At what shear strain between [100] and [010] does the mean nearest-neighbour distance of ScVAlAs (Pm) reach 2.5795 Å, to within 0.0008 Å? In this example we answer that question with PET-OMat-S calculations in UPET 0.3.1. Only the following settings are available for the runs: 0, +1.12, +2.25 and +3.38 %.

Starting at 0 %, we obtain 2.5839 Å. Our first run sat at one end of the range of settings, and the value it gave was too high. The only way forward is towards the other end, so we try +2.25 % next and obtain 2.5733 Å. A straight line through the last two runs reaches the target at about +0.9 %. The nearest setting available is +1.12 %, which gives 2.5793 Å. That falls within the tolerance, and the search is complete.